# Selection by density among crystals that contain tantalum

Calculations with LAK in VASP are used to identify, among 10 crystals that contain tantalum, a crystal with a density of 6.26 g/cm³, within 0.20 g/cm³. Candidates are taken one at a time.

The candidates and their known mean atomic mass are listed below.

<table>
<tr><th>candidate</th><th>structure</th><th>mean atomic mass (u)</th></tr>
<tr><td>YTaGe2O8</td><td>I-4m2</td><td>45.26</td></tr>
<tr><td>ZrTa2SiC4</td><td>P3m1</td><td>66.16</td></tr>
<tr><td>TaAl3</td><td>Cmmm</td><td>65.47</td></tr>
<tr><td>TaNbN2</td><td>Pmm2</td><td>75.47</td></tr>
<tr><td>BaTaO3</td><td>cubic perovskite</td><td>73.26</td></tr>
<tr><td>TaVO4</td><td>P2_1/c</td><td>49.31</td></tr>
<tr><td>TiTa3C4</td><td>Cmmm</td><td>79.85</td></tr>
<tr><td>Ta3NbC4</td><td>Pm-3m</td><td>85.47</td></tr>
<tr><td>ScTaO4</td><td>Cmmm</td><td>48.32</td></tr>
<tr><td>LaTaO4</td><td>P-4m2</td><td>63.98</td></tr>
</table>

The choice was guided by a trend found in earlier results for crystals that contain tantalum: where the mean atomic mass is higher, the density is mostly higher as well.

The search begins with TiTa3C4, which gives 11.93 g/cm³.

Since the result is too high, YTaGe2O8 is chosen next for its lower mean atomic mass of 45.26 u. Its calculated value is 6.20 g/cm³.

The search concludes with YTaGe2O8, whose value of 6.20 g/cm³ meets the target after two runs.